Calculations with PBEsol in VASP 6.6.1 determine the share of Pb replaced by Zn that brings the volume per atom of Pb (fcc) to 30.520 Å³ within 0.800 Å³. The available settings are limited to 0, 25, 75 and 100 %.

Starting at 25 %, the result is 26.889 Å³. The value is too low, and the direction is not yet known. A second run at 75 % gives 18.952 Å³. A straight line through the last two results points to about 2 %. The nearest setting, 0 %, gives 30.043 Å³. That matches 30.520 Å³ within tolerance, and the search stops here, after three runs.

Below are all runs, in the order they were made.

| share replaced (%) | volume per atom (Å³) |
|---|---|
| 25 | 26.889 |
| 75 | 18.952 |
| 0 | 30.043 |